One candidate at a time, LDA calculations in GPAW give the defect formation energy of 9 oxygen vacancies in crystals that contain oxygen until one reaches 6.56 eV, within 0.10 eV. Known from earlier calculations, the outward shift of the neighbours values of the candidates are as follows.

| candidate | crystal structure | defect | mean outward shift of neighbours (Å) |
|---|---|---|---|
| GeO2 | P3_221 | O vacancy, cell of 26 atoms | -0.26 |
| BaSrTi2O6 | Cm | O vacancy (site 3 of 4), cell of 29 atoms | 0.09 |
| Ba3SrTa2O9 | P-3m1 | O vacancy (6-fold site), cell of 29 atoms | 0.03 |
| ZrHfO4 | P-4m2 | O vacancy (site 2 of 2), −0.75% biaxial strain in the (001) plane, cell of 23 atoms | -0.04 |
| Mg2ZnO3 | P-3m1 | O vacancy (next to 6 Mg), +1.2% biaxial strain in the (0001) plane, cell of 23 atoms | 0.02 |
| TiNbO4 | Cmmm | O vacancy (next to 2 Nb and 1 Ti), cell of 23 atoms | -0.12 |
| Zr3NbO8 | Pmm2 | O vacancy (site 2 of 6), cell of 23 atoms | -0.08 |
| SiGeO4 | P2_1 | O vacancy (site 4 of 4), cell of 23 atoms | -0.27 |
| KLaTi2O6 | P4/mmm | O vacancy (site 3 of 3), cell of 39 atoms | 0.22 |

Among oxygen vacancies in crystals that contain oxygen, those with a larger outward shift of the neighbours mostly have a higher defect formation energy, according to earlier results. The choice follows that.

First up: the O vacancy in Mg2ZnO3. Result: 7.27 eV.

Too high. A crystal with a smaller outward shift of the neighbours comes next: the O vacancy in ZrHfO4, at -0.04 Å. It gives 6.62 eV.

Done in two runs: this crystal is the one that was looked for.